### Searching crystals of four elements for a chosen effective electron mass

Among 15 crystals of four elements, one with an effective electron mass of 0.65 mₑ, within 0.02 mₑ, is wanted. The calculations are done with WC in ABINIT, candidate by candidate. The crystal structures were relaxed beforehand with PBEsol, a different method from the one used for these calculations. From earlier calculations, the candidates have the following values of band gap.

```
candidate	structure	band gap (eV)
ZrTiPb2O6	R3m	2.58
Mg2Cd2Te3Se	Fmm2	1.32
AlGaAsP	Pmm2	1.12
ScGa2InO6	P3m1	1.93
HfSnPb2O6	P4/mmm	2.40
RbGeI2Br	Cm	0.73
RbKGeF6	P3m1	6.07
Ba2ZrTiO6	Amm2	2.72
Y2ScInN4	P4mm	0.35
Ba2ZrSnO6	P4/mmm	3.28
AlAgSeS	I2_12_12_1	1.44
CaHfSO2	P4/mmm	2.15
Y2ScGaN4	P4mm	0.30
GaInCu2O4	P-3m1	0.44
RbKSn2O3	R-3m	0.91
```

We can narrow the search with a trend seen in earlier results for crystals of four elements: those with a larger band gap mostly also have a larger effective electron mass. First, we calculate RbKSn2O3. The result is 0.27 mₑ. That is too low. Moving to a larger band gap, we take Ba2ZrSnO6, whose band gap is 3.28 eV. Its result is 0.40 mₑ. The value lies below the target. We therefore choose a crystal with a larger band gap, namely RbKGeF6 (6.07 eV), which gives 0.66 mₑ. That is close enough to 0.65 mₑ, and the search among the crystals is complete.